### Finding the right uniaxial strain along z for a target pressure in CdSe (zinc blende)

For CdSe (zinc blende), I searched for the uniaxial strain along z that sets its pressure to −0.62 GPa, within 0.08 GPa, using PBE in the unnamed plane-wave code. Only the following settings could be computed: -3, -2.5, -2, -1.5, -1, -0.5, +0.5, +1, +1.5, +2, +2.5 and +3 %.

I started at −1.5 % and got 0.69 GPa. So far the value was too high. It is well established that stretching a crystal lowers the pressure in it, so the next setting to try was +0.5 %, and it gave −0.23 GPa. By a straight line through the last two points, the target should lie around +1.35 %. At +1.5 %, the nearest setting, the result is −0.66 GPa. This is within the tolerance, so the search is over.